Aim: find the strain along [010] under uniaxial stress at which AlGa3O6 (Cm) has a minimum direct gap of 4.706 eV, within 0.010 eV. Calculations with HSE06@PBE in GPAW. Structures: relaxed with PBEsol before these calculations. Settings that can be run are limited to -2, -1, 0, +1 and +2 %.

Initial setting -2 %. Result: 4.756 eV. The starting setting was the end of the available range, and its value was too high. The search can move in one direction only. Next: -1 %, giving 4.704 eV. The target was 4.706 eV, and this result is within tolerance. Done.